### Which of the crystals that contain indium has the effective hole mass I want?

Among 12 crystals that contain indium I want to find one with an effective hole mass of 1.55 mₑ, within 0.07 mₑ. The effective hole mass is computed with LDA in Quantum ESPRESSO 7.5 for one candidate after another. The geometries used here come from an earlier relaxation with PBEsol, which is a different method. From earlier calculations I already know the band gap of each candidate:

```
candidate,structure,band gap (eV)
In2IBr,Amm2,0.78
ScInN2,I-42d,1.89
Zn2AlInP2S2,R3m,0.81
ScAl2InO6,P-3m1,2.90
GaInP2,P-4m2,0.77
YScIn2N4,R-3m,0.97
AlGaIn2O6,P-6m2,1.79
AlInGeSnO6,R3,1.33
ScAl2InN4,P3m1,1.70
AlGa2In3N6,P31m,0.58
Al3InO6,R3,3.61
Ga4In3P7,R3m,0.61
```

Within crystals that contain indium, earlier results point to a trend: the band gap and the effective hole mass mostly increase together. I choose the next candidate with this in mind.

1. I start with Zn2AlInP2S2, whose effective hole mass comes out at 0.28 mₑ.
2. The value falls short, so I look for a larger band gap and pick ScInN2, at 1.89 eV. Its result is 1.64 mₑ.
3. A linear estimate from the last two runs gives a band gap of about 1.82 eV. The closest candidate still available is AlGaIn2O6, at 1.79 eV, and it comes out at 1.84 mₑ.
4. Contrary to what the rule of thumb suggests, AlGaIn2O6 is further from the target than before. The band gap alone does not settle the matter, so I go on. Since the value lies above the target, I choose a crystal with a smaller band gap. This is AlInGeSnO6 (1.33 eV), which gives 1.53 mₑ.

That meets the target 1.55 mₑ within the tolerance, so the search ends with this crystal.